### Locating a crystal of a given energy above the bulk among sheets that contain scandium

The study searches 10 sheets that contain scandium for one with an energy above the bulk of 0.195 J/m², within 0.008 J/m². We compute the energy above the bulk for one candidate after another, using rev-vdW-DF2 in VASP 6.6.1. The following table collects the mean nearest-neighbour distance of the candidates, taken from earlier calculations.

<table>
<tr><th>candidate</th><th>form</th><th>mean nearest-neighbour distance (Å)</th></tr>
<tr><td>ScFeCl6</td><td>single layer</td><td>2.408</td></tr>
<tr><td>ScAlCl6</td><td>2 layers</td><td>2.359</td></tr>
<tr><td>ScGeSbTe4</td><td>single layer</td><td>2.930</td></tr>
<tr><td>ScSbSe3</td><td>single layer</td><td>2.731</td></tr>
<tr><td>Sc2Te2S</td><td>single layer</td><td>2.705</td></tr>
<tr><td>Sc2TeSe2</td><td>2 layers</td><td>2.739</td></tr>
<tr><td>ScInSe3</td><td>2 layers</td><td>2.603</td></tr>
<tr><td>Sc2BiSbTe6</td><td>single layer</td><td>2.942</td></tr>
<tr><td>Sc2Ge2S5</td><td>2 layers</td><td>2.598</td></tr>
<tr><td>ScSnSbTe4</td><td>single layer</td><td>3.002</td></tr>
</table>

The search draws on earlier results for sheets that contain scandium, in which the energy above the bulk is mostly higher where the mean nearest-neighbour distance is larger.

For Sc2BiSbTe6, the first candidate, we obtain an energy above the bulk of 0.401 J/m². Too high. The next candidate, ScFeCl6, has a smaller mean nearest-neighbour distance (2.408 Å) and yields 0.200 J/m². The search therefore ends with this crystal after two runs.